Screening crystals that contain aluminium by formation energy

We have been working through 16 crystals that contain aluminium to find one with a formation energy of -1.5093 eV/atom, within 0.1000 eV/atom, by calculating the formation energy of each candidate in turn with r2SCAN in VASP 6.6.1.

Previous calculations provide the mean nearest-neighbour distance for all candidates, which are summarised in the table that follows.

```
candidate    structure  mean nearest-neighbour distance (Å)
ZrAlW2C4          C2/m                                 2.16
AlInSbP            R3m                                 2.49
Sc3Al2InN6        Amm2                                 2.01
BaTiAl2O6       P4/mmm                                 1.98
Al2Ir           I4/mmm                                 2.62
ScAlO3          I4/mcm                                 1.91
Al12CuAgIr2       P3m1                                 2.53
Al8Pt5Ru3        Pm-3m                                 2.61
Al2Ru             Pnma                                 2.56
Sc3AlGaN5         I4mm                                 2.13
Ti3Al2W3C4       P-3m1                                 2.23
AlIn4P4N           R3m                                 2.40
Mg2NbAlO6        Fm-3m                                 2.01
Al3InBi3As          Cm                                 2.64
CaAlSbS            R3m                                 2.51
AlGa2As2P           Cm                                 2.39
```

For crystals that contain aluminium, previous results indicate that the formation energy tends to be higher where the mean nearest-neighbour distance is larger, and the choice of the next candidate followed this trend.

Our starting point was AlInSbP, for which the calculation gave -0.3454 eV/atom. With the value above the target, we moved to Ti3Al2W3C4, whose mean nearest-neighbour distance of 2.23 Å is smaller, and found -0.5600 eV/atom. Since the value lay above the target, the next candidate was BaTiAl2O6, which has a smaller mean nearest-neighbour distance of 1.98 Å, and its calculation returned -2.8680 eV/atom. Drawing a straight line through the two most recent results points to a mean nearest-neighbour distance of roughly 2.13 Å. Among the candidates left, Sc3AlGaN5 lies closest, at 2.13 Å, and its calculation returned -1.5514 eV/atom. The search therefore stopped with this crystal as the one being looked for.